# Thickness of a film with (11-20) faces needed for a chosen density of states near the Fermi level in TaWN2 (P-6m2)

At which thickness of a film with (11-20) faces does the density of states near the Fermi level of TaWN2 (P-6m2) reach 0.43 states/eV per atom, within 0.02 states/eV per atom? We answer this with r2SCAN calculations in VASP. The search is limited to 4.3, 5.8, 7.2 and 8.7 Å. Runs at other settings are not possible.

A first calculation at 5.8 Å returns 0.51 states/eV per atom. The result is above the target. A single run cannot tell the direction, so the next one is at 8.7 Å. It gives 0.32 states/eV per atom. Between 5.8 Å and 8.7 Å the value crosses the target. The next run, at 7.2 Å, gives 0.42 states/eV per atom. This is within the tolerance, so the search ends.